# Search over biaxial strain in the (10-10) plane for a chosen effective electron mass of B (R-3m)

For B (R-3m), the biaxial strain in the (10-10) plane is sought at which the effective electron mass comes to 2.03 mₑ (within 0.03 mₑ). Calculations with LDA in GPAW were used for this. The crystal structures had been relaxed beforehand with PBEsol, a different method from the one used here. Only a fixed set of settings can be used for the runs, namely -2.4, -1.6, -0.8 and 0 %.

The initial run was done at 0 % and yields 1.82 mₑ.

A result that is too low at the edge of the range leaves only one direction open. Accordingly, −0.8 % was chosen next, giving 2.05 mₑ.

The target is reached at −0.8 %, where 2.05 mₑ is obtained. This took two runs.